This section looks for a maximum zone-centre phonon frequency without LO shift of 366.41 cm⁻¹, to within 6.00 cm⁻¹, among 12 crystals that contain selenium. The maximum zone-centre phonon frequency without LO shift of each candidate is computed separately with r2SCAN in the unnamed plane-wave code.

For each candidate, the mean nearest-neighbour distance from earlier calculations is given in the table.

| candidate | structure | mean nearest-neighbour distance (Å) |
|---|---|---|
| NbAu3Se4 | P-43m | 2.54 |
| BaSe3 | P-42_1m | 2.63 |
| MgHg4Se5 | I-4m2 | 2.65 |
| MgSiSe3 | R-3 | 2.50 |
| MgAlGaSe4 | I-4 | 2.43 |
| Hg5Se4S | R3m | 2.64 |
| GaPSe2S2 | C2 | 2.15 |
| HfSiSe | P4/nmm | 2.68 |
| CdHg3SeS3 | Amm2 | 2.57 |
| Pb3SeS2 | P-3m1 | 3.01 |
| Cd5Se2S3 | R3m | 2.57 |
| Mg2Zn3SeS4 | I-4m2 | 2.39 |

Earlier results for crystals that contain selenium show that those with a larger mean nearest-neighbour distance mostly have a lower maximum zone-centre phonon frequency without LO shift. This trend guides the choice of candidates.

The search begins with GaPSe2S2. Its maximum zone-centre phonon frequency without LO shift is 531.45 cm⁻¹. This lies above the target. With its larger mean nearest-neighbour distance of 2.54 Å, NbAu3Se4 is calculated next and gives 265.34 cm⁻¹. Joining the last two results by a straight line gives about 2.39 Å as the mean nearest-neighbour distance for the target. Mg2Zn3SeS4, with 2.39 Å, is nearest among those left and gives 401.38 cm⁻¹. A straight line through the last two results puts the target at a mean nearest-neighbour distance of about 2.43 Å. Of the remaining candidates, MgAlGaSe4 comes nearest (2.43 Å) and gives 363.87 cm⁻¹. The crystal matches the target value 366.41 cm⁻¹ within the tolerance, which ends the search.